Choosing the pressure at which Ca3H2I4 (I4/mmm) attains a required band gap

For Ca3H2I4 (I4/mmm), which pressure gives a band gap of 2.018 eV, within 0.050 eV? We answer this with calculations in GPAW, using PBEsol. Only the settings 0, 1.5, 3 and 6 GPa are available for calculation.

The search starts at 0 GPa. The result there is 2.311 eV. With the first setting already at the limit of the range and its result too high, every remaining candidate lies on one side. Next in line is 1.5 GPa, with a result of 2.003 eV. That is close enough to the target to count, and the search ends here.